**Finding the pressure that gives Al2SeS (P-6m2) the wanted lattice parameter a**

The task here is to find the pressure at which Al2SeS (P-6m2) has a lattice parameter a of 3.57 Å, allowing 0.01 Å either way. The calculations use LDA in GPAW 26.7.0. The settings at which I am able to carry out runs are 0, 1, 2 and 4 GPa.

I start with a run at 0 GPa and obtain 3.61 Å.

My result is too high at this point. Since pressure usually shortens the lattice parameters, the next setting should be 2 GPa. It gives 3.57 Å. That is close enough to the target of 3.57 Å, and I stop after two runs.